At which share of Na replaced by Li does the refractive index of NaI (rock salt) reach 2.08, within 0.01? Calculations with PBEsol in the unnamed plane-wave code answer this. Sampling is restricted to 0, 25, 75 and 100 %, with nothing in between.

Starting at 0 % yields 1.86.

With the first run at a limit of the range and its value too low, the remaining choices all lie on one side. The run at 25 % yields 1.91.

That step went the right way but not far enough, so 100 % is next. It gives 2.08.

The target of 2.08 is met within the tolerance, and the search is complete after three runs.